We require a crystal, from 12 crystals that contain rhenium, whose volume per atom is 20.22 Å³ (tolerance 0.10 Å³). Each candidate is calculated in turn with GPAW at the PBE+D3(BJ) level. Each candidate's mean atomic mass is known in advance, as shown here.

| candidate | mean atomic mass (u) |
|---|---|
| NbReSe3S (P3m1) | 91 |
| ReW2MoSe8 (Pm) | 107 |
| ReWSe4 (Pm) | 114 |
| ReW3Se7S (P3m1) | 110 |
| ReMo2Se3S3 (Cm) | 79 |
| TaReMo2S8 (P3m1) | 68 |
| ReW3Se8 (P-6m2) | 114 |
| ReMoSe2S2 (Pm) | 84 |
| VRe3Se3S5 (P3m1) | 84 |
| Re3MoSe3S5 (Pm) | 88 |
| ReMoSe4 (P-6m2) | 100 |
| V3ReSe2S6 (P3m1) | 57 |

Past results for crystals that contain rhenium suggest that a higher mean atomic mass mostly means a larger volume per atom, and this is used to guide the search.

The first calculation, for ReW3Se7S, yields 19.29 Å³. Next comes ReWSe4, chosen for its higher mean atomic mass of 114 u because the last result was too low, and it yields 20.17 Å³. This crystal meets the requirement, and no further candidates need checking.